Finding the thickness of a film with (10-10) faces that gives HgS (wurtzite) a chosen electron affinity

Calculations with PBEsol in Quantum ESPRESSO are used to find the thickness of a film with (10-10) faces at which HgS (wurtzite) has an electron affinity of 4.469 eV. A deviation of up to 0.040 eV is accepted. Runs can only be done at 3.6, 7.2, 10.8 and 14.4 Å.

At 10.8 Å, the first value is 5.078 eV. The value is too high. With only one run the direction is unknown, so the next run is at 14.4 Å. It gives 5.230 eV. The last step took the value further from the target. The next run is at 7.2 Å, on the other side, and gives 4.887 eV. The direction was right, but the step was too short. Going further to 3.6 Å gives 4.482 eV. With 4.482 eV at 3.6 Å, the target of 4.469 eV is met. In total, four runs were made.